The volume per atom of ZnCdTe2 (R3m) is to be brought to 30.0 Å³, within 0.1 Å³. The required biaxial strain in the (0001) plane is found by runs with bond-order, done in LAMMPS 22 Jul 2025. Runs are possible only at -2.25, -1.5, -0.75 and 0 %.

At 0 %, a first value of 30.7 Å³ is obtained. The present value is too high. The side to search is set by a known relation: stretching a crystal usually gives it more volume. Accordingly -0.75 % is used. It yields 30.4 Å³. A straight line through the last two results points to about -1.75 %. The closest available setting, -1.5 %, gives 30.1 Å³. The tolerance is met, so no further runs are needed.

The table below lists each run from the text above. The order is that in which the runs were made.

| strain (%) | volume per atom (Å³) |
|---|---|
| 0 | 30.7 |
| -0.75 | 30.4 |
| -1.5 | 30.1 |